At which biaxial strain in the (001) plane does the mean nearest-neighbour distance of HfGeO4 (Cmmm) come to 1.9608 Å, to within 0.0010 Å? This is answered here by SevenNet-0 calculations using SevenNet 0.13.0. Runs are limited to the following settings: -1, 0, +1 and +2 %.

The initial run is carried out at 0 % and gives 1.9511 Å. The current value being too low, the next setting is taken on the side indicated by the fact that stretching a crystal usually moves its atoms apart. At +1 %, 1.9610 Å is found. The target of 1.9608 Å is thus reached within the tolerance, and the search ends here.